The biaxial strain in the (111) plane at which CeN (rock salt) reaches a target in-plane stress

The aim of this experiment is to find the biaxial strain in the (111) plane at which CeN (rock salt) has an in-plane stress of 2.74 GPa, with a tolerance of 0.30 GPa. The runs use PBEsol in VASP 6.6.1. The possible settings for a run are limited to -1, -0.5, +0.5 and +1 %, so the answer has to be found among these values.

Starting at +0.5 %, the result is 1.33 GPa.

The value so far is too low. Since more stretching needs more tensile stress, the next run moves to +1 %, which gives 2.65 GPa.

The deviation from the target is now within the tolerance. The search therefore ends after two runs.